# Finding a crystal with a set minimum direct gap among crystals of four elements

This search covers 9 crystals of four elements. It looks for a minimum direct gap of 1.22 eV, within 0.10 eV. Each run is a GLLB-SC calculation in GPAW 26.7.0 for a single candidate. Structures were not relaxed in this step. They had been relaxed beforehand with r2SCAN. The mean atomic mass is available for all candidates. The table shows it.

```
candidate           mean atomic mass (u)
ZrZnCu2Se4 (I-42m)                    75
HfTi2SiO8 (Pm)                        36
Ca2PH3O6 (P-62m)                      18
Zn4CdSe4S (Imm2)                      72
ZnCd2TeSe2 (P3m1)                     96
Tl2SnAs2S6 (P-3)                      79
SrC2S2N2 (C2/c)                       29
Y4AsClO4 (P2/m)                       53
CdGe2SnN4 (Cm)                        54
```

Earlier results cover crystals of four elements. Within this group, the minimum direct gap is mostly smaller when the mean atomic mass is higher. This trend guides the next choice. Run 1: CdGe2SnN4. Result: 1.34 eV. Too high. The next pick is Zn4CdSe4S, whose mean atomic mass is higher, at 72 u. It gives 2.22 eV. With Zn4CdSe4S, the value moved the wrong way. So the mean atomic mass alone does not decide the outcome. Since the value is too high, ZnCd2TeSe2 follows. Its mean atomic mass of 96 u is higher. The calculation gives 1.23 eV. This crystal matches the target of 1.22 eV. The search is complete after three runs.